Screening crystals that contain oxygen for a chosen mean nearest-neighbour distance

Among 12 crystals that contain oxygen, I searched for one with a mean nearest-neighbour distance within 0.02 Å of 1.78 Å, calculating the candidates one at a time with SevenNet-0 in SevenNet 0.13.0. The mean atomic mass of each candidate is already known and is listed below.

| candidate | structure | mean atomic mass (u) |
|---|---|---|
| Sr2TaAlO6 | P4/mmm | 47.9 |
| Ga3NO3 | P6_3/m | 38.7 |
| RbClO3 | R3m | 33.8 |
| In2Ge2O7 | C2/m | 44.3 |
| SiGe3O8 | Cmmm | 31.2 |
| Sr2HfSnO6 | P4/mmm | 56.8 |
| BaRu2SnO6 | Imm2 | 55.4 |
| SrZr2SnO6 | P4/mmm | 48.5 |
| MgZn2O3 | R3 | 33.8 |
| Zr3HfO8 | Pmm2 | 48.3 |
| CaCrO4 | I4_1/amd | 26.0 |
| NaLiSc2O4 | C2/m | 23.0 |

I relied on a trend seen in earlier results for crystals that contain oxygen: where the mean atomic mass is higher, the mean nearest-neighbour distance is mostly larger as well.

I started with SiGe3O8, which gives 1.85 Å.

That is too high, so I turned next to a crystal with a lower mean atomic mass: CaCrO4, whose mean atomic mass is 26.0 u. It gives 1.79 Å.

This is the crystal sought, with a value that matches 1.78 Å within the tolerance.